### Picking a crystal from the crystals of space group R3 that contain oxygen by its density

Target: a density of 7.7 g/cm³, within 0.1 g/cm³, among 13 crystals of space group R3 that contain oxygen. Calculations are PBE in VASP 6.6.1, one candidate per run.

I list the known mean atomic mass of every candidate here:

```json
[
  {"candidate": "La5ScO9", "mean atomic mass (u)": 58.90},
  {"candidate": "La3ScO6", "mean atomic mass (u)": 55.77},
  {"candidate": "Ti2GaCuO6", "mean atomic mass (u)": 32.50},
  {"candidate": "YAl2InO6", "mean atomic mass (u)": 35.37},
  {"candidate": "ZrTiMn2O6", "mean atomic mass (u)": 34.50},
  {"candidate": "Sc2MnFeO6", "mean atomic mass (u)": 29.67},
  {"candidate": "NbAgWO6", "mean atomic mass (u)": 53.40},
  {"candidate": "TaNbCu2O6", "mean atomic mass (u)": 49.69},
  {"candidate": "ZnHgSn2O6", "mean atomic mass (u)": 59.94},
  {"candidate": "MgTeO", "mean atomic mass (u)": 55.97},
  {"candidate": "LuY3O6", "mean atomic mass (u)": 53.77},
  {"candidate": "TiFe2RuO6", "mean atomic mass (u)": 35.66},
  {"candidate": "Al2CdGeO6", "mean atomic mass (u)": 33.50}
]
```

From what I have seen before for crystals of space group R3 that contain oxygen, the mean atomic mass and the density tend to rise together. I pick candidates on that basis. I started with La3ScO6 and got 5.8 g/cm³. To bring the value up I chose ZnHgSn2O6, whose mean atomic mass of 59.94 u is higher. Its result is 7.7 g/cm³. That matches 7.7 g/cm³ within tolerance, so I have my crystal.